For Al3Ga3P4N2 (Cm), we want the biaxial strain in the (010) plane that gives a mean nearest-neighbour distance of 2.1005 Å within 0.0010 Å. Calculations with SevenNet-0+D3(BJ) in SevenNet 0.13.0 settle this. Runs are possible only at the following settings: -1.6, -0.8, 0, +0.8 and +1.6 %.

Our first run is at 0 %. It yields 2.1073 Å. Our value is too high. It is known that stretching a crystal usually moves its atoms apart. Following that, we try −1.6 % and obtain 2.0946 Å. A straight line through the two latest results hits the target at about −0.86 %. The closest setting is −0.8 %, with a result of 2.1007 Å. That is within the tolerance, which ends the search after three runs.

The following table gives each of these runs in turn, from first to last.

```
strain (%)  mean nearest-neighbour distance (Å)
0                                        2.1073
−1.6                                     2.0946
−0.8                                     2.1007
```